## Finding the biaxial strain in the (001) plane at which Si3Ge3N8 (Pm) reaches a target minimum direct gap

The minimum direct gap of Si3Ge3N8 (Pm) depends on the biaxial strain in the (001) plane. Using PBEsol in GPAW 26.7.0, we search for the setting that brings it to 3.087 eV, within 0.010 eV. The setup permits calculations at 0, +0.75, +1.5 and +2.25 %, and no other values can be chosen.

The first run, at 0 %, gives 3.373 eV.

An initial value above the target, obtained at the limit of the range, left settings on only one side to try. Next was +1.5 %: 3.197 eV.

The last two runs suggest, by a linear estimate, a setting of about +2.44 %. The closest one available is +2.25 %, and it yields 3.091 eV.

With this value the target of 3.087 eV is met within the tolerance, and the search is finished.

The runs described in this section are listed below in chronological order.

| strain (%) | minimum direct gap (eV) |
|---|---|
| 0 | 3.373 |
| 1.5 | 3.197 |
| 2.25 | 3.091 |